This search determines the thickness of a film with (11-20) faces that gives Zn2Cd2SeS3 (R3m) a band gap of 2.79 eV within 0.02 eV. Each run is an HSE06 calculation in the unnamed plane-wave code. No runs can be made at settings other than 4, 6, 8 and 10 Å.

The initial run is at 6 Å. It gives 2.85 eV. Too high so far. To find out which way to go, a second run is made at 4 Å, with the result 3.27 eV. Reversing direction, the next run is at 8 Å and yields 2.80 eV. This is within the tolerance, and the search ends here.